Among 10 crystals of space group Pmmm, which one has a Young's modulus of 309.38 GPa to within 10.00 GPa? I find out by calculating candidates one by one with r2SCAN, in VASP.

Earlier calculations give the following values of mean nearest-neighbour distance for the candidates.

| candidate | mean nearest-neighbour distance (Å) |
|---|---|
| VPdPt | 2.6816 |
| Si3GeO8 | 1.7812 |
| SiGeSn2O8 | 1.9013 |
| Pb4Te2SeS | 3.1446 |
| HfSiGeSnO8 | 1.9205 |
| Sn4TeSe2S | 2.9652 |
| Si3SnO8 | 1.8004 |
| VNi4Mo | 2.4961 |
| AgPtW3Mo3 | 2.7973 |
| Pb4SeS3 | 2.9932 |

Earlier results for crystals of space group Pmmm show that those with a larger mean nearest-neighbour distance mostly have a lower Young's modulus, and I use this to guide the choice.

Beginning with VNi4Mo, I get 249.95 GPa. Too low. I therefore pick HfSiGeSnO8, whose mean nearest-neighbour distance is smaller at 1.9205 Å, and obtain 303.84 GPa. This is the crystal I was looking for.